For LaPd2Ge2 (I4/mmm), we look for the pressure that brings the mean nearest-neighbour distance to 2.6596 Å, within 0.0030 Å. Each setting is calculated with PET-MAD-S 1.6, using UPET 0.3.1. The calculations are limited to 0, 2, 4 and 6 GPa, and no other settings are possible.

At 0 GPa the result is 2.6826 Å. So far the result is too high. From physics we know that pressure usually brings the atoms closer together. Following that, the next run is at 2 GPa, which gives 2.6611 Å. This is within the tolerance, so the search stops here.